Selecting among films with (11-20) faces by their ionisation energy

Which of 10 films with (11-20) faces has an ionisation energy of 4.9 eV, within 0.1 eV? The ionisation energy was calculated for one candidate at a time with vdW-DF-C09 in SIESTA 5.4.2. The geometries were taken from an earlier relaxation performed with PBE.

For each candidate, the band gap has already been calculated. These values are collected below.

| candidate | crystal structure | film | band gap (eV) |
|---|---|---|---|
| GeSnTeSe(11-20) | R3m | 6.4 Å | 0.6 |
| TiSiC2(11-20) | P3m1 | 8.0 Å | 0.7 |
| Al2Ga3As5(11-20) | R3m | 8.1 Å | 1.1 |
| CrAuO2(11-20) | R-3m | 6.1 Å | 0.2 |
| MgZnCdO3(11-20) | P3m1 | 5.0 Å | 1.5 |
| Al2AsP(11-20) | P3m1 | 7.9 Å | 1.8 |
| ScGaN2(11-20) | P3m1 | 8.5 Å | 1.8 |
| Li4CuAgSb2(11-20) | R3m | 4.6 Å | 0.5 |
| AlWN2(11-20) | P3m1 | 6.0 Å | 0.3 |
| AlInSbAs(11-20) | P3m1 | 10.9 Å | 0.8 |

Earlier results for films with (11-20) faces show that those with a larger band gap mostly have a higher ionisation energy. This tendency guides the choice of the next candidate.

A first calculation on CrAuO2(11-20) yields 4.4 eV. The value lies below the target. GeSnTeSe(11-20), whose band gap is larger at 0.6 eV, is therefore calculated next and gives 4.8 eV. This crystal meets the target within the tolerance and is the one sought.